We look for the biaxial strain in the (001) plane at which ZrHfO4 (P-4m2) has a minimum direct gap of 4.700 eV. A deviation of up to 0.020 eV is accepted. Each run is an SCAN calculation with VASP 6.6.1. Structure relaxation was done separately, with PBEsol. Only the settings 0, +0.5, +1 and +1.5 % are available for runs.

We start at 0 %. The result is 4.905 eV. The opening run used one end of the settings. Its value is above what we want. Only the settings on one side can help now. With +1 %, the result is 4.696 eV. The result falls within the tolerance. The search is done, with two runs in total.